Pressure as a route to a target lattice parameter c in CoPd3Si2Ge2 (Pm)

Calculations with r2SCAN in VASP 6.6.1 are used to find the pressure at which CoPd3Si2Ge2 (Pm) has a lattice parameter c of 6.063 Å. A deviation of up to 0.004 Å is accepted. A run can be set up at 0, 3, 6 and 9 GPa, but not at any other setting.

The first setting is 0 GPa, and it gives 6.119 Å.

So far the result is too high. It is known that pressure usually shortens the lattice parameters. This points to 6 GPa as the next setting, which gives 6.064 Å. That lies within the tolerance around the target of 6.063 Å. The search stops here.